Among 10 crystals of space group P-6m2, I looked for one with an elastic constant C11 of 122.3 GPa (within 10.0 GPa), calculating the candidates one after another with MACE-MPA-0 in MACE 0.3.16.

Earlier calculations already give the mean nearest-neighbour distance for every candidate, as listed here:

| candidate | mean nearest-neighbour distance (Å) |
|---|---|
| Fe3W3Sn2 | 2.6020 |
| Au2PtIr | 2.7980 |
| Co6WMo | 2.4926 |
| Au3Pd3Sn2 | 2.9031 |
| Ag3Pd3Sn2 | 2.8938 |
| NbCrC2 | 2.1183 |
| Cu3Pd3Sn2 | 2.7239 |
| TiNbCo6 | 2.5001 |
| PtRu9 | 2.6532 |
| InAu6Sn | 2.9211 |

For crystals of space group P-6m2, earlier results show that the elastic constant C11 is mostly lower where the mean nearest-neighbour distance is larger, so the search follows that trend.

For the first candidate, Fe3W3Sn2, the calculated elastic constant C11 is 205.4 GPa. The result is too high, so a crystal whose mean nearest-neighbour distance is larger comes next. That is Cu3Pd3Sn2 (2.7239 Å), which gives 158.6 GPa. Drawing a straight line through the two most recent results suggests a mean nearest-neighbour distance near 2.8185 Å, so the next candidate is Au2PtIr, with 2.7980 Å, which yields 329.1 GPa. The result for Au2PtIr moved away from the target, against the rule of thumb, so the mean nearest-neighbour distance is evidently not all that matters. The search continues regardless. As the result lies above the target, the search continues with InAu6Sn, where the mean nearest-neighbour distance is larger at 2.9211 Å, and obtains 127.8 GPa. Since this meets the target value 122.3 GPa, the search is finished.